The task was to identify, among 8 crystals of space group R-3m that contain selenium, a crystal with a formation energy of -0.87 eV/atom ± 0.03 eV/atom. I calculated candidates one by one using PBEsol in ABINIT 10.8.3. Earlier calculations provide the mean nearest-neighbour distance for all candidates. I list them here.

```
candidate	mean nearest-neighbour distance (Å)
SnPbSe2	2.997
CdPbSe2	2.886
CdSnSe2	2.868
GeBi2Te2Se2	2.896
MgZnSe2	2.664
MgCdSe2	2.760
MgPbSe2	2.838
GeSb2Te2Se2	2.875
```

For crystals of space group R-3m that contain selenium, earlier results show that a larger mean nearest-neighbour distance mostly goes with a higher formation energy, and I choose the next candidate on that basis.

1. I started with CdPbSe2 and obtained -0.50 eV/atom.
2. Since the value exceeds the target, I took MgCdSe2, whose mean nearest-neighbour distance is smaller at 2.760 Å. The result was -0.85 eV/atom.

That matches the target of -0.87 eV/atom within the tolerance, so this is the crystal I was after.